Among 12 niobium-doped crystals, one is sought whose change in volume per atom equals 2.193 % within 0.090 %. The candidates are calculated one after the other with PET-OMat-S in UPET.

The distance to the site's neighbours of each candidate is known from earlier calculations and is listed below.

```
candidate	crystal structure	defect	mean distance to neighbours (Å)
Cu2ZnSnSe4	I-42m	Nb-doped, cell of 40 atoms	2.479
WMo3N4	P-3m1	Nb-doped, cell of 32 atoms	2.242
TaC	rock salt	Nb-doped, cell of 32 atoms	2.263
Ir	fcc	Nb-doped, cell of 36 atoms	2.749
Re3N	Amm2	Nb-doped, +3% biaxial strain in the (11-20) plane, cell of 32 atoms	2.837
PtMo3	Pm-3n	Nb-doped, cell of 32 atoms	2.932
VWN2	Pmm2	Nb-doped, cell of 32 atoms	2.185
TiN	I4/mmm	Nb-doped, +2.25% biaxial strain in the (001) plane, cell of 32 atoms	2.202
Ba2ZrTiO6	Fm-3m	Nb-doped, cell of 40 atoms	2.028
CaF2	fluorite	Nb-doped, cell of 24 atoms	2.345
TiGeO4	Cmmm	Nb-doped, cell of 24 atoms	2.015
Hf3Ge2	P4/mbm	Nb-doped, cell of 30 atoms	2.783
```

The choice is guided by earlier results for niobium-doped crystals: where the distance to the site's neighbours is larger, the change in volume per atom mostly takes a smaller value.

The first candidate is Nb-doped Ir, whose change in volume per atom comes out as 0.591 %.

The value is too low. Taking Nb-doped VWN2 next, whose distance to the site's neighbours is 2.185 Å and thus smaller, gives 1.647 %.

Since the value is too low, a candidate with a smaller distance to the site's neighbours is chosen, namely Nb-doped TiGeO4 (2.015 Å). The calculation gives 2.190 %.

This crystal is therefore the one sought, and the search ends.